# What biaxial strain in the (0001) plane gives AlSb (wurtzite) the density we want?

The question here is which biaxial strain in the (0001) plane brings the density of AlSb (wurtzite) to 4.18 g/cm³, within 0.01 g/cm³. We answer it with PBEsol calculations in VASP. The choice is limited to the settings that can actually be calculated, namely 0, +0.8, +1.6 and +2.4 %.

At 0 %, the first calculation comes out at 4.21 g/cm³.

The value so far is too high. Since stretching a crystal usually lowers its density, the next setting to try is +1.6 %, which gives 4.11 g/cm³.

Drawing a straight line through the last two results puts the target near +0.48 %. We take +0.8 %, the closest setting on offer, and get 4.16 g/cm³.

Neither 0 % nor +0.8 % works. These neighbouring settings give results on either side of the target of 4.18 g/cm³, but both fall outside the tolerance. The best we can do is +0.8 %, which gives 4.16 g/cm³, while a straight line between the two results crosses the target at about +0.48 %.